**Search over strain along [110] under uniaxial stress for a target band gap in Sr2TiSnO6 (I4/m)**

For Sr2TiSnO6 (I4/m), runs with GLLB-SC in GPAW search for the strain along [110] under uniaxial stress that brings the band gap to 4.84 eV, within 0.01 eV. Prior to these calculations, PBE was used to relax the structures. At settings other than 0, +1, +2 and +3 %, no runs can be done.

With +2 % as the starting point, the value is 4.90 eV. One point cannot show which way lowers the value, so a second run is made at +3 %: 4.84 eV. The target of 4.84 eV is met within the tolerance, and the search is complete after two runs.